Sought: one of 15 crystals of space group Pmm2 that contain phosphorus with a longitudinal speed of sound of 4.78 km/s, within 0.05 km/s. Candidates are calculated one at a time with PBEsol in VASP 6.6.1.

The candidates and their known mean atomic mass are as follows.

| candidate | mean atomic mass (u) |
|---|---|
| AlGaSbP | 62 |
| AlGaIn2As3P | 73 |
| Ga3InSbAs2P | 78 |
| Al4Sb3P | 63 |
| GaInAsP | 73 |
| Al6Sb3AsP2 | 55 |
| AlGaBiP | 84 |
| In2AsP | 84 |
| AlInAsP | 62 |
| Al2In2As3P | 67 |
| In4SbP2N | 82 |
| TaNbP2 | 84 |
| Al2In2Sb3P | 85 |
| Ga4Sb3P | 84 |
| In4BiSbP2 | 106 |

Within crystals of space group Pmm2 that contain phosphorus, earlier results show mean atomic mass and longitudinal speed of sound mostly moving in opposite directions, a higher mean atomic mass with a lower longitudinal speed of sound. This guides the search. For AlGaBiP, the first candidate, the longitudinal speed of sound is 4.22 km/s. The value lies below the target, so AlGaIn2As3P is chosen for its lower mean atomic mass, 73 u. It yields 4.77 km/s. The result is within the tolerance. This crystal is the one sought, found after two runs.